**Screening cadmium-doped crystals that contain oxygen for a given substitution energy**

Which of 10 cadmium-doped crystals that contain oxygen has a substitution energy of 2.7 eV, within 0.1 eV? The substitution energy is calculated with PET-OMat-S+D3(BJ) in UPET, one candidate at a time. From earlier calculations, the change in volume per atom of every candidate is already known.

```
candidate	crystal structure	defect	change in volume (%)
Al3InO6	R3	Cd-doped, cell of 40 atoms	0.740
MgGaInO4	R3m	Cd-doped, cell of 28 atoms	0.816
AlIn3O6	R3	Cd-doped, cell of 40 atoms	0.426
Na3AgO	Pm-3m	Cd-doped, cell of 35 atoms	0.891
BiIO	P4/nmm	Cd-doped, cell of 24 atoms	-1.484
InCuO2	P6_3/mmc	Cd-doped, cell of 32 atoms	0.718
NbInO4	P2/c	Cd-doped, cell of 24 atoms	1.167
LiTaO3	R3c	Cd-doped, cell of 40 atoms	2.588
Bi2BrClO2	P4mm	Cd-doped, cell of 24 atoms	-0.258
LaGaO3	R-3c	Cd-doped, cell of 30 atoms	4.222
```

For cadmium-doped crystals that contain oxygen, earlier results show that the substitution energy is mostly higher when the change in volume per atom is larger, so the next candidate is chosen with that in mind.

The search starts with Cd-doped Na3AgO, which gives 0.0 eV. That is too low, so a crystal with a larger change in volume per atom comes next: Cd-doped LaGaO3, with 4.222 %. It gives 4.1 eV. By a straight line through the last two results, the target lies at a change in volume per atom of roughly 3.085 %. Next is Cd-doped LiTaO3 (2.588 %), with a result of 3.3 eV. A straight line through the last two results puts the target at a change in volume per atom of about 1.363 %. Of those left, Cd-doped NbInO4 comes nearest (1.167 %), and it gives 2.7 eV. Its result matches the target of 2.7 eV within the tolerance, and the search stops after four runs.